**Which biaxial strain in the (100) plane gives BaCu2O2 (I4_1/amd) the wanted density**

For BaCu2O2 (I4_1/amd), the biaxial strain in the (100) plane is sought that brings the density to 5.853 g/cm³, within 0.010 g/cm³, using PBE calculations in Quantum ESPRESSO 7.5. The accessible settings are limited to -4.5, -3, -1.5 and 0 %.

At 0 %, the first run yields 5.778 g/cm³. So far the result is too low. Because stretching a crystal usually lowers its density, the search moves to -3 %. The result there is 5.940 g/cm³. A straight line through the two latest results meets the target near -1.4 %, so the next run uses -1.5 % and gives 5.855 g/cm³. This is within the tolerance, so the search ends.